Screening of crystals that contain barium for a chosen volume per atom

Which of 11 crystals that contain barium reaches a volume per atom of 17.98 Å³? A deviation of up to 0.30 Å³ is accepted. The candidates are calculated one after the other, using PBE in the unnamed code.

The table lists the known mean atomic mass of each candidate.

```json
[
  {"candidate": "BaRu2SnO6 (Imm2)", "mean atomic mass (u)": 55.4},
  {"candidate": "BaSrMoO4 (I4mm)", "mean atomic mass (u)": 55.0},
  {"candidate": "BaSrAg4O4 (C2)", "mean atomic mass (u)": 72.0},
  {"candidate": "BaSr2Pb3O9 (P-3m1)", "mean atomic mass (u)": 71.9},
  {"candidate": "BaCaHfTiO6 (F-43m)", "mean atomic mass (u)": 50.0},
  {"candidate": "BaHfSO2 (P4/mmm)", "mean atomic mass (u)": 76.0},
  {"candidate": "Ba2PdO3 (Immm)", "mean atomic mass (u)": 71.5},
  {"candidate": "BaHfTi2O6 (P4/mmm)", "mean atomic mass (u)": 50.8},
  {"candidate": "BaS (zinc blende)", "mean atomic mass (u)": 84.7},
  {"candidate": "BaSrZrSnO6 (F-43m)", "mean atomic mass (u)": 53.1},
  {"candidate": "Ba2ZrTiO6 (Pmm2)", "mean atomic mass (u)": 51.0}
]
```

For crystals that contain barium, earlier results link the mean atomic mass to the volume per atom. A higher mean atomic mass mostly means a larger volume per atom. Candidates are chosen accordingly.

Run 1: BaSrMoO4. Result: 15.02 Å³. The result falls short. The search moves to a higher mean atomic mass. The candidate is Ba2PdO3, at 71.5 u. The result is 17.84 Å³. This is the crystal looked for. The search concludes.